Adjustment of biaxial strain in the (001) plane to a target volume per atom in WS3 (ReO3 type)

This section determines, by calculation with GFN1-xTB in tblite 0.8.0, the biaxial strain in the (001) plane that gives WS3 (ReO3 type) a volume per atom of 25.4 Å³ to within 0.1 Å³. At settings other than 0, +1.5, +3 and +4.5 %, no runs could be done.

Starting at +1.5 %, one obtains 26.1 Å³. It is known that stretching a crystal usually gives it more volume. With the current value too high, the search therefore moves to 0 %, where the result is 25.4 Å³. Since this value satisfies the tolerance, the search terminates after two runs.